Goal of this workflow: among 11 crystals of four elements, find one whose volume per atom is within 0.70 Å³ of 9.34 Å³. The candidates are calculated one at a time in VASP at the LDA level.

Each candidate's mean atomic mass is available from the outset and is listed below.

| candidate | structure | mean atomic mass (u) |
|---|---|---|
| TiFe8WMo2 | P3m1 | 72.5 |
| AlInAsP | R3m | 61.9 |
| BaZrAg2Sb4 | P4mm | 116.4 |
| Sr4SiIBr3 | P-43m | 82.8 |
| NbCu2BrN2 | P-6m2 | 54.7 |
| TaNbW2S8 | P-6m2 | 74.8 |
| LiLaSb2O7 | I-4m2 | 45.6 |
| MgZnGe2O6 | R3 | 33.1 |
| Al2CuAgTe4 | I-4 | 92.0 |
| Sr2CuBrO2 | R-3m | 58.4 |
| ZrHfTi2O8 | Pm | 41.1 |

Earlier results for crystals of four elements show that those with a higher mean atomic mass mostly have a larger volume per atom. This guides which candidate to try next.

To begin, we calculate TiFe8WMo2 and obtain 11.40 Å³. The result is above the target. Next is AlInAsP, whose mean atomic mass is lower at 61.9 u, and it comes out at 23.59 Å³. The rule of thumb did not hold for AlInAsP, whose result moved away from the target. So mean atomic mass alone does not decide it. We need to come down, so we try MgZnGe2O6, whose mean atomic mass of 33.1 u is lower. The calculation gives 9.58 Å³. The result lies within the tolerance, which makes this crystal the answer.